Ca2GeO4 (I4/mmm): adjusting biaxial strain in the (100) plane to reach a required mean nearest-neighbour distance

We seek the biaxial strain in the (100) plane for which the calculated mean nearest-neighbour distance of Ca2GeO4 (I4/mmm) equals 1.992 Å within 0.001 Å. All runs use rigid-ion Morse in LAMMPS 22 Jul 2025. Only the settings -0.75, 0, +0.75 and +1.5 % can be computed.

A first calculation at 0 % gives 2.003 Å.

The current value is too high, and stretching a crystal usually moves its atoms apart. Accordingly, -0.75 % is chosen next. It gives 1.993 Å. Since this value is within the tolerance, no further run is needed. In total, the search took two runs.